We want the pressure at which the minimum direct gap of CdSnO2 (P2_1/m) comes to 0.99 eV, give or take 0.02 eV, and we are finding it with PBE in VASP 6.6.1. Only 0, 2, 4 and 8 GPa are open to us as settings for the runs.

Starting from 0 GPa, we get 1.04 eV.

A value that is too high from the very end of the range narrows things down to one side. Our next run therefore used 2 GPa, and it returned 0.98 eV. We are now within the tolerance of the target, so no further runs are needed. In total the search took two runs.